Among 9 crystals of space group Fdd2, the aim was a band gap of 2.19 eV to within 0.10 eV. Each candidate was calculated in turn with PBEsol in VASP.

From earlier calculations, the candidates had the following values of mean nearest-neighbour distance:

```
candidate	mean nearest-neighbour distance (Å)
Ta2Te2S9	2.3466
NaLiH4N2	1.3358
LiAgH4N2	1.2693
Ta2Te2O9	1.8926
Ta2Te2Se9	2.5085
HfP2S6	2.0820
BaSbBr	3.0723
NaBiTe2	3.0288
Nb2Te2O9	1.8743
```

Earlier results for crystals of space group Fdd2 showed that those with a larger mean nearest-neighbour distance mostly had a smaller band gap, and this guided the choice. For the first candidate, BaSbBr, the band gap came out as 0.00 eV. Too low: the next choice was Nb2Te2O9, whose mean nearest-neighbour distance was smaller at 1.8743 Å. The result was 2.81 eV. Following a straight line through the last two points to a mean nearest-neighbour distance of about 2.1386 Å, we chose HfP2S6 (2.0820 Å). The result was 2.29 eV. That matched the target of 2.19 eV, so the search stopped after three runs.